**Control of the work function of NbWS4 (single layer) by biaxial strain in its plane**

At which biaxial strain in its plane does the work function of NbWS4 (single layer) reach 5.953 eV, within 0.005 eV? We answer this with PBE calculations in Quantum ESPRESSO. The accessible settings are restricted to 0, +1, +2 and +4 %.

The run at 0 % returns 5.912 eV.

The opening run at an extreme setting came out too low, which leaves settings on one side only. At +2 %, the value is 5.955 eV. This is within tolerance of the target, and no further runs are needed.